The question is which of 10 crystals of three elements reaches a minimum direct gap of 0.81 eV, to within 0.05 eV. Each candidate is calculated in turn using PBE+D3(BJ) in VASP 6.6.1. The crystal structures had been relaxed with PBE before these calculations.

For every candidate, the mean atomic mass is known beforehand, as shown below.

| candidate | structure | mean atomic mass (u) |
|---|---|---|
| Al2InP3 | P3m1 | 43.62 |
| K3GaTe3 | P2_1/c | 81.40 |
| Sr2ClF3 | R3m | 44.61 |
| Na2HgO2 | I4/mmm | 55.71 |
| Ga3As2P | P3m1 | 65.00 |
| MgCdS2 | P3m1 | 50.21 |
| Al3In2As5 | C2 | 68.52 |
| ZnIn2Se4 | I-42m | 87.27 |
| Zn3Sn2O5 | Imm2 | 51.36 |
| LaSO | Cmce | 62.32 |

Earlier results for crystals of three elements show that those with a higher mean atomic mass mostly have a smaller minimum direct gap. This was used to guide the choice of the next candidate.

For the first candidate, Zn3Sn2O5, the result is 1.04 eV. Too high, so a crystal with a higher mean atomic mass is tried: Na2HgO2, at 55.71 u, which gives 1.93 eV. The result for Na2HgO2 moved away from the target, against the rule of thumb, so the mean atomic mass is not all that counts. The search continues. Since the value is too high, the next candidate is Al3In2As5, with a higher mean atomic mass of 68.52 u. Its result is 0.81 eV. This is within the tolerance, and the search ended after three runs with this crystal.